Target: a volume per atom of 22.35 Å³ for Si3Sn (P-4m2), within 0.08 Å³. To get there, the biaxial strain in the (001) plane is changed and each run is calculated in GPAW 26.7.0 with LDA. We can set up runs at -3, -1.5, 0, +1.5 and +3 % and at no other setting.

Starting at +1.5 %, the calculation gives 23.12 Å³. So far the value is too high. Known from physics: stretching a crystal usually gives it more volume. Next run uses 0 % and gives 22.74 Å³. The last two runs, joined by a straight line, put the target near −1.5 %. Next is −1.5 %, the nearest available, with 22.35 Å³. Target reached, and the search ends after three runs.